Using PET-MAD-S 1.6+D3(BJ) in UPET 0.3.1, we calculate the elastic constant C11 of 11 crystals that contain barium one at a time until we find one that reaches 69 GPa within 10 GPa. Earlier calculations provide the mean nearest-neighbour distance for each of the candidates, and we collect these values in the table that follows.

```
candidate                  mean nearest-neighbour distance (Å)
BaSrCa2N2Cl2 (R3m)                                       2.640
BaZnAsF (P4/nmm)                                         2.593
BaZnSbF (P4/nmm)                                         2.687
Ba3CaH8 (Pm-3m)                                          2.525
BaPbF4 (P4/nmm)                                          2.379
BaCd2SeC (P3m1)                                          2.560
Ba2Hf2N3F3 (P-4m2)                                       2.273
BaTiO3 (cubic perovskite)                                2.155
BaLiTeF (P4/nmm)                                         2.714
Ba2ZrSnO6 (P4/mmm)                                       2.239
Ba3CaCl8 (Pm-3m)                                         3.008
```

For crystals that contain barium, earlier results suggest that the mean nearest-neighbour distance and the elastic constant C11 tend to move in opposite directions: a larger mean nearest-neighbour distance mostly comes with a lower elastic constant C11. This helps us choose among the candidates. We start with BaLiTeF, whose elastic constant C11 comes out as 85 GPa. Since the result is too high, Ba3CaCl8 comes next. Its mean nearest-neighbour distance of 3.008 Å is larger. The calculation gives 66 GPa. This crystal thus meets the target of 69 GPa within the tolerance, and the search is complete after two runs.